The thickness of a film with (110) faces at which Si2N2O (Cmc2_1) reaches a given minimum direct gap

At what thickness of a film with (110) faces does the minimum direct gap of Si2N2O (Cmc2_1) come to 4.518 eV, within 0.008 eV? This is answered by calculations with r2SCAN, carried out in the unnamed code. The settings covered by the runs are 4.7, 9.4, 14.1 and 18.8 Å. No other settings can be checked with this data.

A first run is made at 4.7 Å. It gives 4.138 eV. The first run used a setting at one end of the available range, and its value came out too low. Only settings on one side of it remain, so the next run uses 9.4 Å. It gives 4.437 eV. The result came closer to the target but did not reach it, so the search continues to 14.1 Å. There the result is 4.513 eV. At 14.1 Å, the value of 4.513 eV is close enough to 4.518 eV, and the search stops there after three runs.